The minimum direct gap of 12 crystals that contain oxygen is calculated one by one with mBJ in VASP until one comes within 0.20 eV of 9.03 eV. Structural relaxation had been done earlier, with LDA.

The following table lists the candidates and their mean atomic masses, which are already known.

```
candidate  structure  mean atomic mass (u)
KScO2           R-3m                 29.01
SiO2           Fd-3m                 20.03
Zr2SiGeO8       C2/m                 34.26
Mg3Cd5O8          Pm                 47.68
LiGaO2          R-3m                 27.17
Sr3Mo2O9        R-3c                 42.77
SrCaHf2O6      I-42m                 58.07
ZrSnPb2O6       P4mm                 72.03
Li2TaNbO6         R3                 38.37
Al2O3           R-3c                 20.39
ZrSnPb2O6        R3m                 72.03
Hf2SiGeO8       C2/m                 48.81
```

Since earlier results for crystals that contain oxygen show that those with a higher mean atomic mass mostly have a smaller minimum direct gap, the mean atomic mass of each candidate offered a guide to where its minimum direct gap would lie.

The first result is that of Mg3Cd5O8: 1.93 eV. With the value too low, a candidate with a lower mean atomic mass follows. Al2O3, whose mean atomic mass is 20.39 u, gives 8.14 eV. This is below the target, and SiO2 is chosen next for its lower mean atomic mass of 20.03 u. It yields 8.95 eV. The search ends here, as this crystal is the one that was looked for.